Tuning the surface energy of MgGeO3 (C2/m) by thickness of a film with (001) faces

This section finds the thickness of a film with (001) faces at which the surface energy of MgGeO3 (C2/m) comes to 1.391 J/m², within 0.001 J/m², using calculations with PET-OMAD-S in UPET 0.3.1. Calculations are available only at 5.7, 11.5, 17.2 and 22.9 Å.

Starting at 11.5 Å, the result is 1.384 J/m². Too low so far. A second run at 17.2 Å is needed to see which way to go, and it gives 1.389 J/m². The direction was right, but the step was too short. A run at 22.9 Å, further along, gives 1.391 J/m². Since the value is now within the tolerance, no further runs are needed. The search took three runs in all.

The runs are listed here in the order in which they were made.

```
thickness (Å)  surface energy (J/m²)
11.5                           1.384
17.2                           1.389
22.9                           1.391
```